Goal: find a crystal among 10 crystals of space group Cm with an effective hole mass of 1.2 mₑ ± 0.1 mₑ. Each candidate gets its own PBE run in CP2K. Here is the minimum direct gap for each candidate, taken from earlier calculations.

```
candidate      minimum direct gap (eV)
Al2GaIn3As3P3                      0.7
Sc2Sn2Se5                          1.2
Zn6Al3GaO12                        1.5
CdPb4Te2Se3                        0.6
Ge4SN4O                            2.2
MgZn5O6                            1.0
CaMg2CdS4                          2.4
Si4SN4O                            4.9
LiPSe2                             0.3
Cd2SeS                             0.7
```

Earlier results for crystals of space group Cm show that those with a larger minimum direct gap mostly have a larger effective hole mass as well. That guides which candidate to try. Candidate 1 is LiPSe2, with an effective hole mass of 0.1 mₑ. That's too low, so next is a crystal with a larger minimum direct gap: CaMg2CdS4, at 2.4 eV. It gives 1.6 mₑ. The last two results, joined by a straight line, point to a minimum direct gap of about 1.8 eV. Among the candidates left, Zn6Al3GaO12 is nearest, with 1.5 eV, and gives 1.2 mₑ. That matches the target of 1.2 mₑ, and the search is done after three runs.